Finding the biaxial strain in the (0001) plane that gives MoSeS (P-6m2) the wanted minimum direct gap

At which biaxial strain in the (0001) plane does the minimum direct gap of MoSeS (P-6m2) reach 0.82 eV, within 0.01 eV? We answer this with calculations using SCAN in VASP 6.6.1. Keep in mind that the structures were first relaxed with PBE+D3(BJ), and only then were the values calculated with another method. We can only run the calculations at the following settings: -0.75, 0, +0.75 and +1.5 %. Values in between are not available.

The calculation at 0 % comes first and gives 0.92 eV. This value is above the target. With only one run, we cannot yet tell which direction helps, so we try +0.75 % next and get 0.83 eV. Good, that lies within the tolerance of the target value. The search ends here.